We look for a formation energy of -3.221 eV/atom, to within 0.100 eV/atom, among 11 crystals that contain potassium, calculating the candidates one by one with MACE-MPA-0 in MACE.

Earlier calculations provide the volume per atom of every candidate. We collect them in the following table.

| candidate | structure | volume per atom (Å³) |
|---|---|---|
| KLaHfO4 | P4/nmm | 16.163 |
| KCo2Hg9 | P6/mmm | 25.065 |
| K2Cd2O3 | P2_1/c | 19.254 |
| KAgO | half-Heusler | 19.406 |
| KLaO2 | R-3m | 19.186 |
| K2PtBr6 | Fm-3m | 33.559 |
| K4Br2O | I4/mmm | 32.243 |
| KNa3Br2O | Immm | 25.703 |
| KAlGeO4 | P6_3 | 16.101 |
| K4TeSe | R-3m | 42.462 |
| KNaLa2Ti4O12 | Imm2 | 12.133 |

Within crystals that contain potassium, earlier results show the volumes per atom and formation energies mostly rising together, with a larger volume per atom usually meaning a higher formation energy. This is what guides our choice.

We start with KCo2Hg9, which gives 0.148 eV/atom.

To bring the result down, we choose KNaLa2Ti4O12, whose volume per atom is smaller at 12.133 Å³. The calculation gives -3.197 eV/atom.

This is the crystal we were looking for, and the search ends here.